At what pressure does the mean nearest-neighbour distance of TaGaCu4O8 (I-4m2) reach 1.887 Å, within 0.001 Å? Calculations with PET-OMat-S in UPET 0.3.1 answer this. Only 0, 2, 4, 6 and 8 GPa can be used as settings.

At 2 GPa, the first result is 1.895 Å. The last result was too high. The choice of the next setting follows from the fact that pressure usually brings the atoms closer together. That setting is 4 GPa. It yields 1.892 Å.

A straight line through the last two runs reaches the target at about 7.3 GPa. The nearest available setting is 8 GPa. It gives 1.887 Å. This is within the tolerance of the target. The search ends.

Runs, in the order performed:

| pressure (GPa) | mean nearest-neighbour distance (Å) |
|---|---|
| 2 | 1.895 |
| 4 | 1.892 |
| 8 | 1.887 |